# Mg3Zn2O5 (R-3m): pressure required for a given mean nearest-neighbour distance

We look for the pressure at which Mg3Zn2O5 (R-3m) has a mean nearest-neighbour distance of 2.088 Å, within 0.001 Å. The runs use PET-OMAD-S+D3(BJ) in UPET. The set of settings for which results can be obtained is limited to 0, 2, 4 and 8 GPa.

A first calculation at 0 GPa returns 2.096 Å.

With the value too high, the next setting is chosen on the side indicated by physics: pressure usually brings the atoms closer together. This gives 2 GPa, with the result 2.089 Å.

This meets the target: at 2 GPa, the value is 2.089 Å. The search took two runs.